Calculations with PET-MAD-S 1.6 in UPET 0.3.1 are run on one candidate at a time to find which of 10 crystals that contain nitrogen has an elastic constant C44 of 61.3 GPa, within 6.0 GPa. Earlier calculations give the following formation energy for each candidate.

<table>
<tr><th>candidate</th><th>formation energy (eV/atom)</th></tr>
<tr><td>Cd2SiGeN4 (P3m1)</td><td>-0.009</td></tr>
<tr><td>In2PN (P3m1)</td><td>-0.071</td></tr>
<tr><td>YGaN2 (P3m1)</td><td>-1.026</td></tr>
<tr><td>NaAsBrN (R3m)</td><td>-0.222</td></tr>
<tr><td>Al3Ga3As2N4 (P3m1)</td><td>-0.625</td></tr>
<tr><td>Hf2NbC2N (I4mm)</td><td>-1.280</td></tr>
<tr><td>Ta5VN6 (P-6)</td><td>-1.260</td></tr>
<tr><td>ZrTi2Ta2N5 (R3m)</td><td>-1.581</td></tr>
<tr><td>AlInBN3 (P3m1)</td><td>-0.505</td></tr>
<tr><td>CuAsN2 (I-42d)</td><td>0.366</td></tr>
</table>

In crystals that contain nitrogen, as earlier results show, a lower elastic constant C44 mostly accompanies a higher formation energy. The search uses this as a guide.

Starting with Cd2SiGeN4, the calculated elastic constant C44 is 45.6 GPa.

Too low, so the search moves to a lower formation energy and takes NaAsBrN, with -0.222 eV/atom. The result is 33.0 GPa.

Against the rule of thumb, NaAsBrN lands further from the target. The formation energy alone does not decide the outcome, and the search goes on. As the value is below the target, AlInBN3 is chosen next for its lower formation energy of -0.505 eV/atom. It yields 49.7 GPa.

By a linear estimate, the target corresponds to a formation energy of about -0.702 eV/atom. Of the remaining candidates, Al3Ga3As2N4 is closest at -0.625 eV/atom. Its result is 57.8 GPa.

The result is close enough to the target, and the search among crystals stops here.